The biaxial strain in the (001) plane that brings the density of CdCu2GeSe4 (I-42m) to 6.01 g/cm³ ± 0.01 g/cm³ is sought, using PBEsol+D3(BJ) in GPAW 26.7.0. Calculations can be set up at -2, -1, 0, +1 and +2 % and at no other settings.

The search begins at 0 %, with a result of 5.93 g/cm³.
The current value is too low, and stretching a crystal usually lowers its density. The search therefore moves to -1 %. The result there is 5.97 g/cm³.
A straight-line estimate gives about -2.0 %. The nearest setting, -2 %, yields 6.00 g/cm³.
The target is met within the tolerance, which ends the search.